Tuning the band gap of MoSe2 (single layer) through the biaxial strain in its plane

The target for MoSe2 (single layer) is a band gap of 1.72 eV, within 0.01 eV. The setting to find is the biaxial strain in its plane, and HSE06@PBE calculations in GPAW are used for it. The geometries used here had been relaxed with r2SCAN first. Only a fixed set of settings can be run here: 0, +0.75, +1.5 and +2.25 %.

A first run at 0 % comes out at 1.89 eV.

We started at the end of the range, and the result came out too high. That leaves settings on one side only. Next is +1.5 %, which gives 1.72 eV. That matches 1.72 eV within the tolerance, so no more runs are needed.